## Picking one of the single layers that contain oxygen by its electron affinity

The aim is to find, among 8 single layers that contain oxygen, one with an electron affinity of 2.3 eV, to within 0.1 eV. Candidates are calculated one after another with HSE03, using VASP. All structures used here come from an earlier relaxation with PBE.

Earlier calculations give the following values of band gap for the candidates.

```
candidate  band gap (eV)
CaHgH4O4            3.04
CaMgH4O4            4.63
CdO                 0.89
CaZnH4O4            4.13
SnO2                3.84
PbO                 3.16
ZnO                 1.95
CaCdH4O4            4.07
```

Among single layers that contain oxygen, a larger band gap has mostly gone with a smaller electron affinity in earlier results. The search uses this to pick candidates.

First calculated: CaZnH4O4, giving 1.3 eV.

The result is too low. We move to a crystal with a smaller band gap, PbO (3.16 eV), which gives 1.9 eV.

Since the value lies below the target, we take CaHgH4O4, whose band gap is smaller at 3.04 eV. Its result is 2.3 eV.

The result is within the tolerance. This is the crystal we were searching for.